This section seeks the biaxial strain in the (100) plane that brings the mean nearest-neighbour distance of WMoTe2S2 (Cm) to 2.5072 Å, within 0.0005 Å. The calculations are done with r2SCAN+D3(BJ) in GPAW 26.7.0. Only the settings -0.75, 0, +0.75 and +1.5 % were available for the runs.

With 0 % as the first setting, the result is 2.4996 Å. It is known that stretching a crystal usually moves its atoms apart. With the present value too low, the next run therefore uses +0.75 %, which yields 2.5032 Å. A straight line through the last two runs reaches the target at about +1.58 %. The nearest available setting is +1.5 %, and it gives 2.5069 Å. Since this result is close enough to the target of 2.5072 Å, the search ends.